This section searches 10 crystals that contain magnesium for one with an effective electron mass of 0.101 mₑ, within 0.010 mₑ, calculating one candidate at a time with PBEsol in ABINIT. Listed below is the minimum direct gap for each candidate, as found in earlier calculations.

```
candidate,structure,minimum direct gap (eV)
Mg3HgTe3Se,R3m,0.786
SrMg2N2,P4mm,1.362
MgZnFeH6,F-43m,1.906
Mg3P2,P-3m1,1.755
MgGa3InCdO8,R3m,1.893
Mg5Te4Se,I-4,2.287
Mg3ZnO4,P3m1,2.132
MgZn2Te3,P3m1,1.305
KMgP,P4/nmm,1.786
MgSc4CdO8,F-43m,3.609
```

For crystals that contain magnesium, earlier results point to a trend: a larger minimum direct gap mostly comes with a larger effective electron mass. The choice of candidates follows it.

1. A first calculation, for Mg5Te4Se, yields an effective electron mass of 0.168 mₑ.
2. The next candidate, Mg3ZnO4, has a smaller minimum direct gap (2.132 eV), as the last result was too high. It gives 0.300 mₑ.
3. The result for Mg3ZnO4 moved away from the target, against the rule of thumb, so the minimum direct gap is not all that counts. The search continues. For SrMg2N2, chosen for its smaller minimum direct gap of 1.362 eV after a result that was too high, the calculation gives 0.222 mₑ.
4. For Mg3HgTe3Se, chosen for its smaller minimum direct gap of 0.786 eV after a result that was too high, the calculation gives 0.098 mₑ.

Since the result falls within the tolerance of the target, this crystal is the answer and the search ends.